Calculations with PBEsol in Quantum ESPRESSO are used to locate the biaxial strain in the (100) plane at which the volume per atom of MnFe4B2P (I4/mcm) equals 9.00 Å³ to within 0.02 Å³. Runs are available only at -4.5, -3, -1.5 and 0 %.

At 0 %, the starting point, the result is 9.26 Å³. The result so far is too high. Since stretching a crystal usually gives it more volume, the next run uses -3 %, which gives 8.99 Å³. This meets the target of 9.00 Å³ within the allowed deviation. No further runs are needed. Between the runs, the interpolated setting for exactly 9.00 Å³ is about -2.89 %.